# Tuning of the bulk modulus of GeC (R-3m) by strain along [0001] under uniaxial stress

The strain along [0001] under uniaxial stress at which the bulk modulus of GeC (R-3m) reaches 151.3 GPa within 2.0 GPa is sought. It is determined by PBEsol calculations with Quantum ESPRESSO. Calculations can be carried out only at -1.2, 0, +1.2 and +2.4 %.

Starting at −1.2 %, the result is 171.9 GPa.

The opening run at the outermost setting gave too high a value. The search was accordingly continued on the only side left, with +1.2 %, for which 154.9 GPa was obtained.

Not far enough yet. The next run is made further on, at +2.4 %, and gives 146.1 GPa.

The search ends without a match. The results for +1.2 % and +2.4 %, which are adjacent settings, bracket 151.3 GPa, yet both fall outside the tolerance. +1.2 % comes closest, at 154.9 GPa. Linear interpolation places the target at roughly +1.7 %.